Question: which of 11 films that contain silicon has an ionisation energy of 4.923 eV, within 0.100 eV? The ionisation energy is calculated with PBE in GPAW 26.7.0, one candidate at a time. Earlier calculations give the band gap of each candidate:

<table>
<tr><th>candidate</th><th>crystal structure</th><th>film</th><th>band gap (eV)</th></tr>
<tr><td>Si2Ge3Sn(100)</td><td>I-4m2</td><td>6.1 Å, H-capped</td><td>1.0</td></tr>
<tr><td>Si4GeSn(010)</td><td>Imm2</td><td>6.1 Å, H-capped</td><td>1.1</td></tr>
<tr><td>SiGe6C(11-20)</td><td>P3m1</td><td>3.9 Å</td><td>0.5</td></tr>
<tr><td>Si2GeN4(100)</td><td>P2_1/m</td><td>13.5 Å</td><td>1.0</td></tr>
<tr><td>ZrSiN2O(010)</td><td>Cc</td><td>8.6 Å</td><td>2.5</td></tr>
<tr><td>Si3Cl(111)</td><td>–</td><td>10 Å, H-capped, Cl at the surface</td><td>1.0</td></tr>
<tr><td>ZrSiO4(110)</td><td>I4_1/amd</td><td>4.7 Å</td><td>3.9</td></tr>
<tr><td>TiSiO4(010)</td><td>Pmn2_1</td><td>9.0 Å</td><td>2.9</td></tr>
<tr><td>SiC(10-10)</td><td>P6_3mc</td><td>10.7 Å, H-capped</td><td>2.6</td></tr>
<tr><td>SnGeSiC(11-20)</td><td>R3m</td><td>3.8 Å</td><td>0.8</td></tr>
<tr><td>SiGeSn2(11-20)</td><td>P3m1</td><td>8.6 Å, H-capped</td><td>0.9</td></tr>
</table>

For films that contain silicon, earlier results suggest that the ionisation energy is mostly higher where the band gap is larger, so the choice follows the band gap.

First up is Si2GeN4(100), at 6.821 eV.

To come down, the next choice is SiGe6C(11-20), whose band gap of 0.5 eV is smaller. It gives 4.635 eV.

Linear estimate: a band gap of about 0.6 eV. Nearest remaining candidate SnGeSiC(11-20) (0.8 eV), result 4.851 eV.

This is the crystal that was wanted, and the search ends.